The aim is to find, among 10 crystals that contain carbon, one with an elastic constant C33 of 191.58 GPa, within 9.00 GPa. Candidates are calculated one by one with MACE-MPA-0 in MACE 0.3.16.

The formation energy of every candidate is known from earlier calculations:

```
candidate    structure  formation energy (eV/atom)
Zr2CO             R-3m                       -1.84
TaNbCrC3          P3m1                       -0.36
Ta4SnPbC4         P3m1                        0.15
Ge3C             P-6m2                        0.51
Mn3Ga2Fe3C2      P-4m2                       -0.10
V3Ga2Fe3C2       P-4m2                       -0.20
RuMoSiC           P3m1                       -0.09
NbW3C4          P4/mmm                        0.04
NbCrSiC         P4/mmm                        0.15
HfVC              P3m1                       -0.48
```

The choice draws on earlier results for crystals that contain carbon: there, a higher formation energy usually comes with a lower elastic constant C33. The first run, on Zr2CO, yields 385.06 GPa. Too high, so the search moves to a higher formation energy and takes HfVC (-0.48 eV/atom), which yields 296.52 GPa. The value exceeds the target, which points to a higher formation energy. Ta4SnPbC4, with 0.15 eV/atom, gives 186.40 GPa. This crystal is the one sought, and the search ends.